Target: a band gap of 4.143 eV ± 0.200 eV, among 11 crystals of space group R32. Each band gap is calculated individually with LDA in FLEUR MaX-R8.1. The geometries used here were relaxed with PBEsol in a separate step. For all candidates, the mean atomic mass is known in advance:

| candidate | mean atomic mass (u) |
|---|---|
| LaAl2BiO6 | 49.78 |
| GaInO3 | 46.51 |
| AlGaO3 | 28.94 |
| Zr3Mo3Si2 | 77.21 |
| Mg3S2 | 27.41 |
| PtRh5B6 | 64.54 |
| BaAl2SnO6 | 40.60 |
| ScAlO3 | 23.99 |
| BaZr3O6 | 50.70 |
| BaHfAl2O6 | 46.58 |
| LaYAl2O6 | 37.78 |

Previous results for crystals of space group R32 show mean atomic mass and band gap moving in opposite directions in most cases, with a higher mean atomic mass usually paired with a smaller band gap. This guides the selection.

First, BaZr3O6 is calculated, giving a band gap of 0.000 eV. Since the value is too low, we choose ScAlO3, whose mean atomic mass is lower at 23.99 u. The result is 4.324 eV. This crystal meets the target of 4.143 eV within tolerance, so the search stops.